**How the strain along [11-20] under uniaxial stress controls the band gap of WMoTe3S (P3m1)**

We seek the strain along [11-20] under uniaxial stress at which WMoTe3S (P3m1) has a band gap of 0.234 eV. A deviation of 0.010 eV is accepted. The band gap is calculated with LDA, using SIESTA. A prior relaxation with rev-vdW-DF2 provided the crystal structures. The choice of setting is limited. A run can be made at -2, -1, 0, +1 and +2 % only.

A first calculation at −2 % yields 0.435 eV. The value from the first run is too high. That run used the outermost setting, so nothing lies further in that direction. We therefore turn to 0 %, and obtain 0.371 eV. This moved toward the target but stopped short. A run further along, at +1 %, gives 0.303 eV. Drawing a straight line through the last two points, we expect the target near +2.0 %. The run at +2 %, the nearest setting, gives 0.237 eV. This lies within the tolerance of the target, so the search ends.